Calculations with r2SCAN, performed in VASP 6.6.1, are used to determine the strain along [001] under uniaxial stress at which YGaIn2N4 (Pm) attains a uniaxial stress of -1.4 GPa, to within 0.3 GPa. The set of settings at which calculations were possible is limited to -2, -1, +1 and +2 %.

Calculated at +1 %, the value is 1.5 GPa.

At this stage the result is too high. It is known that more stretching needs more tensile stress, and the search therefore moves to -2 %. This setting gives -2.9 GPa.

A linear estimate from the last two runs places the target near -1.0 %. The closest setting that can be used is -1 %, and there the value is -1.5 GPa.

The result is therefore within the tolerance, and the search concludes.